This run series determines the biaxial strain in the (0001) plane at which the volume per atom of LaRu3Si2 (P6/mmm) reaches 16.79 Å³, within 0.01 Å³. Each run is a MACE-MPA-0 calculation in MACE 0.3.16. Calculations are restricted to the settings -2.4, -1.6, -0.8 and 0 %.

Run one uses 0 %. It yields 16.97 Å³. The current value is too high. It is known that stretching a crystal usually gives it more volume. The search therefore moves to -0.8 %, which gives 16.87 Å³.

A linear estimate from the last two runs puts the target near -1.44 %. The closest setting that can be used is -1.6 %. It gives 16.79 Å³. The result matches the target of 16.79 Å³ within the tolerance. No further runs are needed.